The search covers 10 crystals that contain mercury, with the goal of an elastic constant C11 of 82.6 GPa to within 1.0 GPa. Candidates are calculated one by one with PBEsol as implemented in the unnamed code. From earlier calculations, the formation energy is known for every candidate. The values are shown below.

| candidate | formation energy (eV/atom) |
|---|---|
| MgHg4S5 (I-4m2) | -0.44 |
| Hg5Te4Se (R3m) | -0.15 |
| Zn3Hg3Se2S4 (P3m1) | -0.44 |
| Hg6TeSeS4 (P3m1) | -0.17 |
| AlAgHg2S4 (I-42m) | -0.48 |
| AlAgHg2Se4 (I-42m) | -0.39 |
| Zn5HgSe2S4 (P3m1) | -0.66 |
| BeCdHgSe3 (P3m1) | -0.42 |
| Hg6Te3Se2S (P3m1) | -0.15 |
| AlAgHg2Te4 (I-42m) | -0.22 |

In earlier results for crystals that contain mercury, those with a higher formation energy mostly had a lower elastic constant C11. The search relies on this trend when choosing candidates.

For the first candidate, BeCdHgSe3, the calculated elastic constant C11 is 73.5 GPa.

The result lies below the target, so the search turns to AlAgHg2S4, whose formation energy of -0.48 eV/atom is lower. Its calculated value is 82.8 GPa.

This crystal meets the target of 82.6 GPa within the tolerance, and the search ends after two runs.